We want to find, among 10 crystals that contain nitrogen, one with a band gap of 1.798 eV (within 0.070 eV). Each candidate is calculated in turn using LAK in VASP 6.6.1. For the structures themselves, a relaxation with r2SCAN was done first, and these calculations start from it.

The table below lists the mean atomic mass of each candidate, which is known in advance.

```
candidate   structure  mean atomic mass (u)
CaMgHN          I-4m2                 19.85
Ta2VN3           Amm2                 75.81
KN3            I4/mcm                 20.28
ZnAl2SnN4          Pm                 36.76
LaN         rock salt                 76.46
Al4SbP2N        P-4m2                 38.21
In3AgSe2N2      P-4m2                 79.79
Y3ScGa2N6        Pmmm                 44.60
CaCN2            R-3m                 20.03
NbMoCN           P3m1                 53.72
```

Among crystals that contain nitrogen, the earlier results show a trend: a higher mean atomic mass mostly comes with a smaller band gap. This tells us where to look.

I started with Al4SbP2N, whose band gap comes out as 0.690 eV.

Too low, so the next choice is CaMgHN, whose mean atomic mass is lower at 19.85 u. The result is 1.843 eV.

That is within tolerance, so this crystal is the answer to the search.